This entry finds the biaxial strain in the (001) plane at which the mean nearest-neighbour distance of MoSiGe (I4mm) reaches 2.6246 Å, within 0.0007 Å. Calculations with PBE in GPAW 26.7.0 supply each value. Runs are possible at 0, +1, +2 and +3 % only.

A first run at 0 % returns 2.6380 Å. The first result, from a setting at the end of the range, lies above the target. The remaining settings all lie on one side, and the search picks +2 % from them. This run returns 2.6317 Å. The direction is right, the step too small. The next run, at +3 %, gives 2.6242 Å. With this result inside the tolerance, the search concludes after three runs.